**Finding a crystal with a set elastic constant C13 among crystals of three elements**

The task was to find, among 11 crystals of three elements, one whose elastic constant C13 was 130.70 GPa within 5.00 GPa. Candidates were calculated one at a time with MACE-MPA-0 in MACE. Earlier calculations had given the volume per atom for every candidate, as listed below.

```
candidate          volume per atom (Å³)
ZrSiN2 (P4/mmm)                  11.262
NbCo6Ge6 (P6/mmm)                13.132
ScGaO3 (R3)                      11.435
SrMnS3 (P6_3mc)                  20.786
InPbSe2 (P4/mmm)                 28.140
ZnCdO2 (P-6m2)                   14.171
V8CN (P4/mmm)                    12.454
Pd4SiGe (P-6m2)                  14.870
TiAlAg2 (P4/mmm)                 16.756
MnZnO2 (P3m1)                    13.236
Ca3Ru2O7 (I4/mmm)                12.601
```

For crystals of three elements, a larger volume per atom had mostly come with a lower elastic constant C13 in earlier results, so the search followed that trend.

The search began with ZnCdO2, at 93.31 GPa.

Since the result was too low, we chose ZrSiN2, with a smaller volume per atom of 11.262 Å³. It gave 151.77 GPa.

Following a straight line through the last two points to a volume per atom of about 12.310 Å³, we chose V8CN (12.454 Å³). The result was 173.16 GPa.

The result for V8CN moved away from the target, against the rule of thumb, so the volume per atom was not all that counted. The search went on. Since the result was too high, we chose MnZnO2, with a larger volume per atom of 13.236 Å³. It gave 84.52 GPa.

The result was below the target, so Ca3Ru2O7 came next, at a smaller volume per atom of 12.601 Å³. It gave 127.69 GPa.

It met the target of 130.70 GPa, so no further crystals were examined.